We ask at which thickness of a film with (11-20) faces the band gap of AlBN2 (P3m1) reaches 3.56 eV within 0.04 eV, and answer this with HSE06 calculations in VASP 6.6.1. A relaxation with PBEsol provides the crystal structures used here. We compute this quantity only at 4.3, 5.7, 7.1 and 8.6 Å.

The first run, at 8.6 Å, gives 3.80 eV. The search starts at one end of the range, where the value turns out too high. The remaining settings all lie on one side, and the run with 5.7 Å returns 3.44 eV. The target lies between the results at 5.7 Å and 8.6 Å, so we run at 7.1 Å next, which gives 3.58 eV. With this value inside the tolerance around the target of 3.56 eV, the search concludes.